Here the goal is a density of 10.138 g/cm³ for Pd2Pt2Si3Ge (Pm), within 0.009 g/cm³, and the setting to vary is biaxial strain in the (001) plane. All runs use PBE in VASP 6.6.1. Settings other than -1, -0.5, 0, +0.5 and +1 % could not be run, so only those values are covered.

At 0 %, the first calculation comes out at 10.096 g/cm³. So far the result is too low, and stretching a crystal usually lowers its density. That points to -1 %, and running it gave 10.183 g/cm³. The last two results, joined by a straight line, hit the target at roughly -0.48 %. So next is -0.5 %, giving 10.140 g/cm³. Close enough: the result is within tolerance, and three runs were needed in total.